Which of these 14 crystals of three elements has a longitudinal speed of sound of 3.29 km/s? We accept anything within 0.30 km/s and check candidates one by one with PBEsol calculations in VASP.

We start from what earlier calculations tell us about the volume per atom of each candidate:

| candidate | structure | volume per atom (Å³) |
|---|---|---|
| TlCuS2 | P-4m2 | 21.81 |
| BaAuAs | P-6m2 | 26.57 |
| AgSi2P3 | Imm2 | 19.10 |
| KCoO2 | R-3m | 10.86 |
| AlB3N4 | Cm | 7.01 |
| TaMoN | R3m | 12.48 |
| RbZnBi | P4/nmm | 32.16 |
| NaCaO2 | P4/mmm | 13.33 |
| Al2Si2O7 | Fd-3m | 8.33 |
| Si3PbC4 | Pmm2 | 11.92 |
| Hf4C3N | Pm-3m | 11.99 |
| WS2O | P4/mmm | 20.61 |
| TaAlIr2 | P4/mmm | 14.50 |
| AlIn4Sb5 | I-4m2 | 33.55 |

Among crystals of three elements, earlier results show that a larger volume per atom mostly comes with a lower longitudinal speed of sound. This guides which candidate we try next.

Starting with AgSi2P3, the longitudinal speed of sound is 6.34 km/s. The result exceeds the target, so a larger volume per atom is needed. BaAuAs has 26.57 Å³ and gives 3.47 km/s. That settles it: this is the crystal we were looking for, found after two runs.